**Biaxial strain in its plane as a control on the minimum direct gap of Si2AsP (single layer)**

For Si2AsP (single layer), the goal is a minimum direct gap of 1.883 eV within 0.007 eV, and the biaxial strain in its plane that gives it is sought through PBE calculations in GPAW. Only the settings -2, -1, 0, +1 and +2 % were available for the runs.

A first run is made at 0 % and gives 1.840 eV. A second run at -2 % is needed, because the value is too low and one point alone does not show the direction. It gives 1.887 eV. Here the target of 1.883 eV is met within the tolerance, after two runs in total. Interpolation between the runs puts the setting for exactly 1.883 eV at about -1.83 %.